**Search among crystals of two elements for a given minimum optical phonon frequency**

Target: a minimum optical phonon frequency of 59.8 cm⁻¹ within 7.0 cm⁻¹, among 13 crystals of two elements. Each candidate is calculated in turn with LDA in GPAW.

The volume per atom of the candidates, from earlier calculations:

| candidate | structure | volume per atom (Å³) |
|---|---|---|
| ZnNi | P4/mmm | 11.012 |
| LaY | WC type | 31.311 |
| LaHg2 | P6/mmm | 24.504 |
| SnO2 | P3_121 | 14.756 |
| GaAs | wurtzite | 22.316 |
| Ga2Au | antifluorite | 18.359 |
| Na2S | antifluorite | 21.704 |
| MnNi2 | CdI2 type | 9.988 |
| Ge3C | P-4m2 | 16.511 |
| NaAg2 | cubic Laves | 19.157 |
| Cu2Au | CdI2 type | 13.373 |
| ScN | P6_3/mmc | 12.741 |
| GaSb | wurtzite | 27.573 |

The search is guided by earlier results for crystals of two elements: where the volume per atom is larger, the minimum optical phonon frequency is mostly lower.

Ge3C first. Its minimum optical phonon frequency comes out as 98.6 cm⁻¹. The value is above the target, so the next candidate has a larger volume per atom. This is NaAg2 (19.157 Å³), which gives 64.7 cm⁻¹. This crystal is the one looked for, and the search ends here.